The aim of this part of the work was to locate the pressure for which the density of Zn5SeS4 (R3m) equals 4.59 g/cm³ within a tolerance of 0.03 g/cm³. The calculations were carried out with PET-OMat-S in UPET. Since runs are possible only at 0, 3, 6 and 12 GPa, the answer is restricted to these values.

An initial calculation at 0 GPa yields 4.25 g/cm³.
It is known that pressure raises the density. As the current result was too low, this pointed to 3 GPa as the next setting, and the run there gave 4.43 g/cm³.
The straight line defined by the last two results crosses the target at approximately 5.7 GPa, so the next run was made at 6 GPa, the nearest available setting. It yields 4.59 g/cm³.
The result is thus within the tolerance, and the search concluded after three runs in total.